We sought the biaxial strain in the (0001) plane at which the bulk modulus of AlN (wurtzite) reaches 208.6 GPa, within 1.0 GPa, using PBEsol calculations in Quantum ESPRESSO. No setting other than -1, -0.5, 0, +0.5 and +1 % is accessible to the calculations.

The first run, at 0 %, gave 201.9 GPa. The result fell short of the target. A second run at +0.5 % was needed to see which way to move, and it gave 195.9 GPa. A straight line through the last two runs reaches the target at about -0.56 %. The nearest available setting is -0.5 %, which gave 208.0 GPa. This meets the tolerance. In total, the search required three runs.

A complete record of the runs, in the order in which they were made, is given in the table below.

<table>
<tr><th>strain (%)</th><th>bulk modulus (GPa)</th></tr>
<tr><td>0</td><td>201.9</td></tr>
<tr><td>0.5</td><td>195.9</td></tr>
<tr><td>-0.5</td><td>208.0</td></tr>
</table>